Here the biaxial strain in the (10-10) plane is varied until the density of Si5PbC6 (P3m1) comes to 5.13 g/cm³, allowing 0.01 g/cm³ either way. Each run is a PBEsol calculation in Quantum ESPRESSO. Runs can be set up at -1.6, -0.8, 0, +0.8 and +1.6 %, but not at any setting other than these.

At 0 % the result is 5.07 g/cm³. The value so far is too low. Since stretching a crystal usually lowers its density, the next setting to try is −1.6 %, which gives 5.20 g/cm³. A linear estimate based on the last two runs suggests −0.74 %. The closest setting is −0.8 %, and the calculation there gives 5.13 g/cm³. That counts as a match for the target, and the search is finished after three runs.